## Setting the uniaxial stress of TiO2 (C2/m) through the strain along [010] under uniaxial stress

At which strain along [010] under uniaxial stress does the uniaxial stress of TiO2 (C2/m) reach 3.4 GPa, within 0.3 GPa? PET-MAD-S 1.6 calculations in UPET 0.3.1 answer this. Calculations are available only at the following settings: -1.5, -0.75, +0.75 and +1.5 %.

The search begins at -1.5 %, with a result of -3.5 GPa. Because more stretching needs more tensile stress and the value so far is too low, +0.75 % is the setting to try next. It gives 1.7 GPa. A straight line through the two latest runs gives about +1.49 %. Rounded to the nearest setting, +1.5 %, the run yields 3.4 GPa. The target of 3.4 GPa is thus met within the tolerance, and the search stops here.